### Pressure as a means to set the volume per atom of Ni3PdSi2 (P-3m1)

At which pressure does the volume per atom of Ni3PdSi2 (P-3m1) come to 11.206 Å³, within 0.020 Å³? This is answered with PBEsol in SIESTA. Values can be obtained at 0, 1.5, 3, 4.5 and 6 GPa, but not in between.

The first setting is 0 GPa. It gives 11.517 Å³. So far the value is too high. It is known that pressure lowers the volume per atom. The search therefore moves to 3 GPa, which gives 11.351 Å³. A linear estimate from the last two runs puts the target near 5.6 GPa. The closest available setting is 6 GPa, which gives 11.200 Å³. With this, the target is reached. Three runs were needed in total.